### Tuning the volume per atom of GaIn3Se2S2 (R3m) by adjusting the biaxial strain in the (0001) plane

Calculations with MACE-MPA-0+D3(BJ), run in MACE, are used to find the biaxial strain in the (0001) plane that brings the volume per atom of GaIn3Se2S2 (R3m) to 27.51 Å³, allowing 0.06 Å³ either way. The choice is limited, as the calculations can be carried out only at 0, +1, +2 and +3 %.

The first run, at +2 %, gives 27.93 Å³. At this point the value is too high. It is well established that stretching a crystal usually gives it more volume, so +1 % is the sensible next step. It gives 27.51 Å³. The result is within the tolerance, so the search finishes after two runs.